We search 11 crystals that contain platinum for a Young's modulus of 82.97 GPa, within 3.00 GPa, calculating one candidate after another with SevenNet-l3i5 in SevenNet.

For each candidate, the volume per atom is already known from earlier calculations, as listed here.

```json
[
  {"candidate": "Pt4Si5Ge3", "structure": "P-43m", "volume per atom (Å³)": 16.78},
  {"candidate": "Au3Pt", "structure": "Cu3Au type", "volume per atom (Å³)": 17.34},
  {"candidate": "Ni3PtSi2Ge2", "structure": "Pm", "volume per atom (Å³)": 13.74},
  {"candidate": "CdPtPb", "structure": "P4/nmm", "volume per atom (Å³)": 24.77},
  {"candidate": "Co3PdPt2", "structure": "P4/mmm", "volume per atom (Å³)": 13.54},
  {"candidate": "NiPt2Si6", "structure": "Immm", "volume per atom (Å³)": 15.26},
  {"candidate": "NiCu8Ag6Pt", "structure": "Pm", "volume per atom (Å³)": 14.47},
  {"candidate": "AlCoAgPt", "structure": "P4mm", "volume per atom (Å³)": 14.24},
  {"candidate": "PdPtGe2", "structure": "Pmn2_1", "volume per atom (Å³)": 16.81},
  {"candidate": "NiPtSn2", "structure": "Pnnm", "volume per atom (Å³)": 19.34},
  {"candidate": "GaCuAgPt", "structure": "Pmmm", "volume per atom (Å³)": 14.96}
]
```

In earlier results for crystals that contain platinum, the Young's modulus was mostly lower where the volume per atom was larger. This tells us which candidate to try next. For CdPtPb, the first candidate, the Young's modulus is 44.46 GPa. Below the target, so a smaller volume per atom is next: NiPtSn2 with 19.34 Å³. Result: 79.46 GPa. Too low, which points to a smaller volume per atom. Au3Pt, at 17.34 Å³, gives 82.00 GPa. This is the crystal we were after, found after three runs.